Here the task is to tune the strain along [001] under uniaxial stress until the volume per atom of Zr4Co7Ge6 (Im-3m) is 14.416 Å³, within 0.005 Å³. The runs are done with PBE in Quantum ESPRESSO. You can only run the calculation at the following settings: -0.5, 0, +0.5 and +1 %.

The first run, at 0 %, gives 14.385 Å³. So far the value is too low. Since stretching a crystal usually gives it more volume, the next run uses +1 %, which gives 14.449 Å³. Drawing a straight line through the last two results, we expect the target at about +0.48 %. We run at the closest available setting, +0.5 %, and get 14.417 Å³. This is within the tolerance, so the search ends here.